Finding the biaxial strain in the (0001) plane at which NbSiC2 (P3m1) reaches a target mean nearest-neighbour distance

Using VASP 6.6.1 with PBE, we search for the biaxial strain in the (0001) plane that gives NbSiC2 (P3m1) a mean nearest-neighbour distance of 1.9720 Å, accepting any result within 0.0010 Å of this value. Within the present set of calculations, the setting can take only the values -1.6, -0.8, 0, +0.8 and +1.6 %, and values in between are not accessible.

The search opens with a run at 0 %, which gives 1.9694 Å.

As the current result is too low and stretching a crystal usually moves its atoms apart, the search continues on the side this indicates, with +0.8 %. That run gives 1.9751 Å.

The search ends without a setting that satisfies the tolerance. Settings 0 % and +0.8 % are neighbours and their results enclose the target of 1.9720 Å, yet both miss it by more than allowed. Interpolating linearly between them places the target near +0.36 %, while the closest actual result, 1.9694 Å, belongs to 0 %.